The aim was to identify, among 13 crystals that contain phosphorus, a crystal whose density is 2.51 g/cm³ to within 0.20 g/cm³, with each candidate calculated in turn by r2SCAN in VASP. The following table lists the mean atomic mass, already known, for each of the candidates.

```
candidate            mean atomic mass (u)
RbSn2P3O12 (R-3)                     33.8
B6P (R-3m)                           13.7
ZrRuP (P-62m)                        74.4
Al4SbAs2P (Pmm2)                     51.3
Cs3KP2O6F2 (Pmn2_1)                  45.3
Al2AsP (P4/mmm)                      40.0
BP (R-3m)                            20.9
Hf2PC (R3m)                         100.0
SiP2C (P1)                           25.5
Al2Ga2SbAs2P (Ama2)                  62.0
AlGaIn2P4 (P-42m)                    56.3
Y4P2S3 (P-6m2)                       57.1
GaBSbP (P3m1)                        58.3
```

Among crystals that contain phosphorus, a higher mean atomic mass has mostly gone with a higher density in earlier results, and the choice of candidates is guided by this.

The search starts with Y4P2S3, which yields a density of 3.81 g/cm³. As the result is too high, Cs3KP2O6F2 was taken next because of its lower mean atomic mass, 45.3 u, and it gives 3.84 g/cm³. This result for Cs3KP2O6F2 goes against the rule of thumb, moving away from the target, and so the mean atomic mass cannot be all that matters. With the result above the target, we turned to SiP2C, whose mean atomic mass of 25.5 u is lower, and found 2.65 g/cm³. This matches the target of 2.51 g/cm³ within the tolerance, so this crystal is the one in question.